A wanted density sought among crystals that contain indium

A density of 7.2 g/cm³, to within 0.1 g/cm³, is the aim of a search among 12 crystals that contain indium. Candidates are calculated one at a time with SCAN+rVV10 in VASP 6.6.1. The mean atomic mass of each candidate is already known and is listed below.

| candidate | structure | mean atomic mass (u) |
|---|---|---|
| In2BiAs | P-4m2 | 128 |
| InAs | zinc blende | 95 |
| LiIn3Sb2Te2 | P-4m2 | 106 |
| InS | Pnnm | 73 |
| Al4InSb4P | I-4 | 74 |
| Sc3InN4 | P-43m | 38 |
| Ga3InAs4 | P-43m | 78 |
| YInSeS | R3m | 79 |
| KIn3Sb2Te2 | P-4m2 | 110 |
| InBi | zinc blende | 162 |
| AlIn3P4 | P3m1 | 62 |
| InBiTe3 | Cm | 141 |

Earlier results for crystals that contain indium show that a higher mean atomic mass mostly goes with a higher density. This is used to guide the choice.

The search starts with Ga3InAs4, giving 5.4 g/cm³.

The value lies below the target. The next candidate, InBiTe3, has a higher mean atomic mass (141 u) and yields 7.1 g/cm³.

The target is met by this crystal, so no further candidates are examined.